## Dependence of the volume per atom of W3N8 (Cmmm) on biaxial strain in the (100) plane

The biaxial strain in the (100) plane is varied until the calculated volume per atom of W3N8 (Cmmm) comes within 0.02 Å³ of 12.40 Å³. All runs use PBE in VASP. The setting can take only the values -1, -0.5, 0, +0.5 and +1 %, and no others are available for calculation.

The first run, at 0 %, gives 12.31 Å³. At this stage the result was too low. It is known that stretching a crystal usually gives it more volume. Accordingly, the search moved to +0.5 %, where the calculated value was 12.40 Å³. This satisfies the tolerance. In total the search comprised two runs.